### Zr2CN (P4/mmm): matching a target minimum optical phonon frequency by varying the strain along [001] under uniaxial stress

We searched for the strain along [001] under uniaxial stress that gave Zr2CN (P4/mmm) a minimum optical phonon frequency of 179.26 cm⁻¹, within 0.60 cm⁻¹. The calculations used MACE-MPA-0 in MACE. The answer had to come from runs at -3, -1.5, 0, +1.5 and +3 %. Those were the only settings allowed.

A first run at 0 % came out at 176.24 cm⁻¹. That was too low. One run did not show which way to go, so we tried -3 %. It gave 183.02 cm⁻¹. The linear estimate from the last two runs was about -1.3 %. The nearest setting we could use was -1.5 %. There the value was 179.45 cm⁻¹. This lay within the tolerance of the target, so we stopped.